I go through 16 crystals of space group Cmmm one by one, calculating the longitudinal speed of sound with r2SCAN in the unnamed code, until one is within 0.100 km/s of 4.977 km/s.

Earlier calculations give the following mean nearest-neighbour distance for the candidates:

```
candidate    mean nearest-neighbour distance (Å)
ZrNb                                        2.96
HfGeO4                                      1.93
TiGeO4                                      1.91
ZrW                                         2.88
Zn2CdCo6Si3                                 2.38
Al6CoRh2Ru3                                 2.54
MgZnO2                                      1.95
ThWB4                                       2.06
NbAl6W                                      2.69
ScWO4                                       1.97
TaW3                                        2.74
TaIrO4                                      2.00
ZnCd2Co6Si3                                 2.40
TiMo3                                       2.71
TiNbMo2                                     2.71
ZrGeO4                                      1.94
```

Among crystals of space group Cmmm, a larger mean nearest-neighbour distance has mostly gone with a lower longitudinal speed of sound in earlier results, so I let the mean nearest-neighbour distance guide my choice.

I start with ZrW: 4.379 km/s. Too low. I switch to a smaller mean nearest-neighbour distance, choosing NbAl6W at 2.69 Å: 6.916 km/s. Taking the last two results as a straight line, the target lies at a mean nearest-neighbour distance near 2.84 Å, so I calculate TaW3 (2.74 Å) next: 4.963 km/s. This crystal meets the target of 4.977 km/s, and the search is over.